For YB2 (P6/mmm), we look for the pressure giving an elastic constant C44 of 200.9 GPa, accepting results within 2.0 GPa. The calculations use PBEsol in VASP. The workflow supports runs at the following settings only: 0, 4, 8 and 12 GPa.

The first run, at 0 GPa, gives 171.9 GPa. With the first run at the limit of the range giving too low a value, the remaining settings all lie on one side of it. Of these, 8 GPa is taken next. The result is 192.6 GPa.

A straight line through the last two runs reaches the target at about 11.2 GPa. The nearest available setting is 12 GPa, which gives 202.2 GPa. This meets the target of 200.9 GPa within the tolerance, which concludes the search.